We have 16 crystals that contain gallium and want one with a maximum zone-centre phonon frequency without LO shift of 611 cm⁻¹, within 30 cm⁻¹. The maximum zone-centre phonon frequency without LO shift is calculated for one candidate at a time, with PET-OMAD-S using UPET. For each candidate, the mean nearest-neighbour distance is known from earlier calculations:

| candidate | structure | mean nearest-neighbour distance (Å) |
|---|---|---|
| GaB2SbN2 | Cm | 1.679 |
| YGa2In3N6 | Amm2 | 2.136 |
| GaIn2N3 | Imm2 | 2.021 |
| AlGa4N5 | R3m | 1.929 |
| Al2GaBN4 | Pm | 1.737 |
| AlGa3In4N8 | Pm | 1.999 |
| AlGa2Sb2P | P3m1 | 2.501 |
| GaIn3As2P2 | Pmm2 | 2.491 |
| GaInN2 | R-3m | 2.189 |
| AlGaIn4N6 | P3m1 | 2.044 |
| GaTl5Bi6 | I4/mmm | 3.322 |
| NaGaTeSe | P4/mmm | 2.840 |
| Al2Ga | CdI2 type | 2.832 |
| Al4GaIn2N7 | Imm2 | 1.934 |
| Ga2InCuO4 | P-6m2 | 1.971 |
| GaIn3Te4 | I422 | 2.985 |

For crystals that contain gallium, a larger mean nearest-neighbour distance has mostly gone together with a lower maximum zone-centre phonon frequency without LO shift in earlier results. We use this to decide which candidate to try.

First we calculate GaIn3Te4 and obtain 183 cm⁻¹. Below the target: a smaller mean nearest-neighbour distance is needed, and GaInN2, at 2.189 Å, gives 532 cm⁻¹. Joining the last two results with a straight line points to a mean nearest-neighbour distance near 2.009 Å. The closest remaining candidate is AlGa3In4N8, at 1.999 Å, which yields 692 cm⁻¹. A straight line through the last two results puts the target at a mean nearest-neighbour distance of about 2.095 Å. Of the remaining candidates, YGa2In3N6 comes nearest, with 2.136 Å, and gives 621 cm⁻¹. That is close enough to 611 cm⁻¹, and the search ends with this crystal.